### Finding a crystal with a given net spin moment per atom among crystals of space group P-3m1

The search covers 9 crystals of space group P-3m1, with the goal of a net spin moment per atom of 1.2 μB within 0.1 μB. One candidate at a time is calculated with PBE, run in CP2K. The mean nearest-neighbour distance of each candidate is already known from earlier calculations and is listed in the table below.

```
candidate  mean nearest-neighbour distance (Å)
ScAl2FeO6                                 1.92
Ni2Ag3                                    2.58
ScTiAl2O6                                 1.92
CoRh                                      2.55
MnCdSe2                                   2.79
HfCrN2                                    2.18
LuScMn2O6                                 1.98
MnCdS2                                    2.66
TiAl2Co3                                  2.49
```

Earlier results for crystals of space group P-3m1 show that those with a larger mean nearest-neighbour distance mostly have a larger net spin moment per atom. This trend guides the choice of the next candidate.

We begin with TiAl2Co3, for which the calculation gives 0.2 μB. Since the last result is too low, MnCdSe2 is chosen next for its larger mean nearest-neighbour distance of 2.79 Å. The calculation gives 1.2 μB. This crystal meets the requirement, and the search is complete after two runs.